The share of S replaced by Se is sought at which GaCd2AgS4 (I-42m) has a band gap of 0.627 eV, to within 0.030 eV. The band gap is calculated with PBEsol using the unnamed plane-wave code. Runs can be performed at 0, 25, 50, 75 and 100 %, and at no other setting.

Run 1 is made at 0 % and gives 0.891 eV. The first run used the extreme setting at one end of the available range, and its value was already too high. Only settings on one side of it could therefore bring the value down, and the next run used 25 %, which gave 0.748 eV.

A linear estimate based on the last two runs points to about 46 %, and the nearest available setting, 50 %, yields 0.633 eV. The deviation from the target is within the tolerance. The search therefore ends.